## Identifying a candidate with the required maximum zone-centre phonon frequency without LO shift among crystals of three elements

Which of 15 crystals of three elements has a maximum zone-centre phonon frequency without LO shift of 657.10 cm⁻¹, within 30.00 cm⁻¹? To answer this, candidates are calculated one after another using PBE in VASP 6.6.1. The volume per atom of each candidate is known from earlier calculations and is listed below.

```
candidate         structure  volume per atom (Å³)
TiRu2Mo              P4/mmm                  14.7
RuOsAs4                P2/m                  17.3
BeSiN2                I-42d                   8.5
CaSnO2                  R3m                  17.5
KSrBr3               P4/mbm                  40.0
WMoO6                P4/mmm                  14.0
Sc2SO2               I4/mmm                  14.3
FeRu2Si             Heusler                  12.9
Na3LiCl4              P-43m                  27.8
LiAgCl2              Pmn2_1                  24.1
CsSrI3     cubic perovskite                  54.4
ZnGeO3                  R-3                  10.3
TaIrO4                 Cmmm                  11.6
Li2PdI6              I4/mmm                  36.3
Ti2AlC             P6_3/mmc                  14.0
```

In earlier work on crystals of three elements, those with a larger volume per atom were mostly found to have a lower maximum zone-centre phonon frequency without LO shift. Candidates are picked with this in mind.

BeSiN2 is taken first, and its maximum zone-centre phonon frequency without LO shift is 868.82 cm⁻¹. The result lies above the target. The next choice, CaSnO2, has a larger volume per atom of 17.5 Å³ and gives 447.54 cm⁻¹. Drawing a straight line through the two latest results gives a volume per atom of about 13.0 Å³. FeRu2Si, with 12.9 Å³, is the nearest of those remaining and gives 289.73 cm⁻¹. The result for FeRu2Si moved away from the target, against the rule of thumb, so the volume per atom is evidently not the only factor. The search continues. With the value below the target, a candidate with a smaller volume per atom is needed, and ZnGeO3 (10.3 Å³) gives 651.79 cm⁻¹. This crystal is therefore the one being looked for.